Calculations with r2SCAN in VASP were used to find the strain along [110] under uniaxial stress at which the volume per atom of GeSnPb2 (P-4m2) came to 35.073 Å³, to within 0.010 Å³. Runs were available for -3, -2, -1 and 0 %, and only for these.

At 0 %, the starting point, the result was 35.242 Å³. The value so far was too high. Because stretching a crystal usually gives it more volume, the next run used -2 %, which gave 35.075 Å³. Since this met the target within the tolerance, the search was complete after two runs.